**Finding the pressure that gives SrAs2O6 (P-31m) a set maximum zone-centre phonon frequency without LO shift**

At which pressure would the maximum zone-centre phonon frequency without LO shift of SrAs2O6 (P-31m) come to 730.7 cm⁻¹, within 2.0 cm⁻¹? We answered this with PET-OMat-S runs in UPET 0.3.1. The available runs covered 0, 2, 4 and 8 GPa and no other settings.

Starting at 0 GPa, we obtained 708.6 cm⁻¹. Because the first run, at an extreme setting, already gave a value that was too low, the search could only move in one direction. 4 GPa came next and gave 730.2 cm⁻¹. That result lay close enough to the target of 730.7 cm⁻¹, so no further runs were made.